## Setting the thickness of a film with (001) faces to reach a target electron affinity in CaMgSi (Pnma)

This section finds the thickness of a film with (001) faces that gives CaMgSi (Pnma) an electron affinity of 2.220 eV, within 0.020 eV. All runs used PBEsol as implemented in Quantum ESPRESSO 7.5. Only 4.1, 8.2, 12.4 and 16.5 Å are available as settings for the runs.

The run at 8.2 Å gives 2.485 eV.

The value is too high, and one run does not show which way to go. A run at 4.1 Å gives 2.209 eV.

This is within the tolerance, and the search ends.